Among 11 crystals that contain sodium, we seek one with a minimum direct gap of 4.274 eV within 0.100 eV. The minimum direct gap is calculated for one candidate at a time with PBEsol+D3 in GPAW. For each candidate, the mean nearest-neighbour distance has been determined in earlier calculations. These values are collected below.

| candidate | structure | mean nearest-neighbour distance (Å) |
|---|---|---|
| Na3PS4 | I-43m | 2.342 |
| NaBeSb | P6_3/mmc | 2.673 |
| Na2SiO3 | Cmc2_1 | 1.848 |
| CsNa2Sb | Heusler | 3.430 |
| CsNa2Bi | Heusler | 3.489 |
| Na3AsS4 | I-43m | 2.433 |
| CsNa2P | Heusler | 3.235 |
| Na3SbS4 | I-43m | 2.551 |
| Na2GeO3 | Cmc2_1 | 1.935 |
| CsNa2As | Heusler | 3.301 |
| NaClF2 | R-3m | 1.963 |

Among crystals that contain sodium, previous calculations indicate that a larger mean nearest-neighbour distance generally accompanies a smaller minimum direct gap, and the selection is made accordingly.

The search starts with NaBeSb, which gives 1.578 eV. The value lies below the target. The next candidate, Na2SiO3, has a smaller mean nearest-neighbour distance of 1.848 Å and gives 4.293 eV. The target is reached by Na2SiO3, which gives 4.293 eV, after two runs in total.